The question is this. At what biaxial strain in the (10-10) plane does the minimum optical phonon frequency of K2CaC2O6 (R-3m) reach 60.3 cm⁻¹, within 0.4 cm⁻¹? We answer it with PBEsol calculations in VASP. The available settings are -3, -2, -1 and 0 %. No others can be run.

We start at 0 %. The result is 66.7 cm⁻¹.

The first setting was the outermost one available. Its value was too high. So the remaining choices all lie on one side. We try -1 % next and obtain 63.3 cm⁻¹.

A linear estimate from the last two points puts the target near -1.9 %. We run at -2 %, the closest setting on offer, and get 60.5 cm⁻¹.

That is close enough to 60.3 cm⁻¹. The search stops after three runs.